This entry seeks, among 12 crystals that contain iron, one with a density of 6.7 g/cm³, within 0.1 g/cm³. The density is calculated for one candidate at a time with r2SCAN in VASP. Known values of mean atomic mass for all candidates are listed below.

```json
[
  {"candidate": "BaFeO3", "structure": "cubic perovskite", "mean atomic mass (u)": 48.2},
  {"candidate": "LiLa2FeO6", "structure": "R-3", "mean atomic mass (u)": 43.7},
  {"candidate": "Sr2FeRuO6", "structure": "Fm-3m", "mean atomic mass (u)": 42.8},
  {"candidate": "TaFeO4", "structure": "Cmmm", "mean atomic mass (u)": 50.1},
  {"candidate": "TaFeBi", "structure": "half-Heusler", "mean atomic mass (u)": 148.6},
  {"candidate": "NbFePb2O6", "structure": "P4/mmm", "mean atomic mass (u)": 65.9},
  {"candidate": "FeP2", "structure": "Pnnm", "mean atomic mass (u)": 39.3},
  {"candidate": "MgFe4NiO8", "structure": "R3m", "mean atomic mass (u)": 31.0},
  {"candidate": "LiFeP", "structure": "P4/nmm", "mean atomic mass (u)": 31.3},
  {"candidate": "CaFe2As2", "structure": "I4/mmm", "mean atomic mass (u)": 60.3},
  {"candidate": "AlFe3", "structure": "Fm-3m", "mean atomic mass (u)": 48.6},
  {"candidate": "Mg2Fe3Co3C2", "structure": "P-4m2", "mean atomic mass (u)": 41.7}
]
```

In earlier results for crystals that contain iron, crystals whose mean atomic mass is higher mostly had a higher density. The search follows this rule within the family.

For Sr2FeRuO6, the first candidate, the calculation gives 5.8 g/cm³.

The value is below the target. A candidate with a higher mean atomic mass, TaFeO4 at 50.1 u, gives 7.5 g/cm³.

Linear estimate: a mean atomic mass near 46.7 u. The closest remaining candidate is BaFeO3, at 48.2 u, with a result of 6.5 g/cm³.

With the result too low, AlFe3 is chosen for its higher mean atomic mass of 48.6 u. It returns 6.7 g/cm³.

The search ends here, since this crystal meets the target of 6.7 g/cm³.